**Ba2Zn3As2O2 (I4/mmm): adjusting biaxial strain in the (100) plane to reach a target density**

Target: a density of 6.202 g/cm³ for Ba2Zn3As2O2 (I4/mmm), with a tolerance of 0.020 g/cm³. The setting to vary is the biaxial strain in the (100) plane, and the calculations use PBEsol in Quantum ESPRESSO 7.5. We can only run the calculations at -3, -1.5, 0, +1.5 and +3 %.

The first run, at 0 %, gives 6.448 g/cm³. The value so far is too high. Since stretching a crystal usually lowers its density, we move to +1.5 %, which gives 6.321 g/cm³. A straight line through the last two runs reaches the target at about +2.9 %. The nearest available setting is +3 %, which gives 6.196 g/cm³. This is within the tolerance, so the search ends here.